How the density of states near the Fermi level of Ti2N (rutile) responds to thickness of a film with (100) faces

The target is a density of states near the Fermi level of 1.500 states/eV per atom for Ti2N (rutile), with a tolerance of 0.030 states/eV per atom. The setting varied is the thickness of a film with (100) faces. Each run uses PBEsol in SIESTA. The geometries used here come from an earlier relaxation with PBE. Only the settings 5, 7.4, 9.9 and 12.4 Å were available for the runs.

Run one is at 12.4 Å, with a result of 0.884 states/eV per atom.
Since the first setting lies at one end of the range, a result that is too low leaves only one side open. The search moves to 9.9 Å. This run gives 1.078 states/eV per atom.
The direction was right, but the step was too small. A run at 7.4 Å goes further and yields 1.222 states/eV per atom.
The target has not yet been reached in this direction. We go on to 5 Å. The result is 1.508 states/eV per atom.
The result falls within the tolerance. In total, the search took four runs.